At which biaxial strain in the (0001) plane does the density of Sc4InN5 (R-3m) reach 5.22 g/cm³, within 0.01 g/cm³? We answer this with SevenNet-0 calculations in SevenNet. The available settings are -1.6, -0.8, 0, +0.8 and +1.6 %. Runs at any other setting are not possible.

The first run, at +1.6 %, gives 5.06 g/cm³. The last run gives a value that is too low. The next setting follows from the fact that stretching a crystal usually lowers its density. It is 0 %, and it gives 5.16 g/cm³. The linear estimate from the last two runs is about -0.96 %. The closest setting we can use is -0.8 %. There the result is 5.22 g/cm³. This meets the target. The search is over after three runs.

The table below lists all runs in the order they were made.

| strain (%) | density (g/cm³) |
|---|---|
| 1.6 | 5.06 |
| 0 | 5.16 |
| -0.8 | 5.22 |